### Crystals that contain zinc screened by band gap

Which of 9 crystals that contain zinc has a band gap of 1.9 eV, within 0.1 eV? We calculate the band gap with revPBE+D3(BJ) in Quantum ESPRESSO, one candidate at a time. We did not relax the structures with the same method. That step was done with r2SCAN. We do not need to calculate the mean atomic mass. It is known for all candidates:

```json
[
  {"candidate": "MgZnO2 (Pm)", "mean atomic mass (u)": 30.4},
  {"candidate": "ZnCdSeS (Pm)", "mean atomic mass (u)": 72.2},
  {"candidate": "MgZnCd2O4 (Cmc2_1)", "mean atomic mass (u)": 47.3},
  {"candidate": "MgZnO2 (Pmm2)", "mean atomic mass (u)": 30.4},
  {"candidate": "MgZnO2 (P-4m2)", "mean atomic mass (u)": 30.4},
  {"candidate": "Mg2ZnSi2GeP6 (Cm)", "mean atomic mass (u)": 35.7},
  {"candidate": "Zn3TeSeS (P3m1)", "mean atomic mass (u)": 72.5},
  {"candidate": "Zn2CdHgTe2Se2 (Cmm2)", "mean atomic mass (u)": 107.1},
  {"candidate": "MgZn2CdTe2Se2 (Cmm2)", "mean atomic mass (u)": 85.1}
]
```

We can lean on earlier results for crystals that contain zinc. In those, crystals with a higher mean atomic mass mostly had a smaller band gap. The choice follows this trend.

First candidate: ZnCdSeS. Its band gap is 1.0 eV.

Too low. The next candidate should have a lower mean atomic mass. We choose Mg2ZnSi2GeP6, whose mean atomic mass is 35.7 u, and get 0.0 eV.

The rule of thumb fails for Mg2ZnSi2GeP6. Its result is further from the target. Other things matter besides the mean atomic mass. We go on. We are below the target. So we look for a lower mean atomic mass. MgZnO2 (Pm), at 30.4 u, gives 1.9 eV.

That is close enough to 1.9 eV. This crystal is the one we wanted.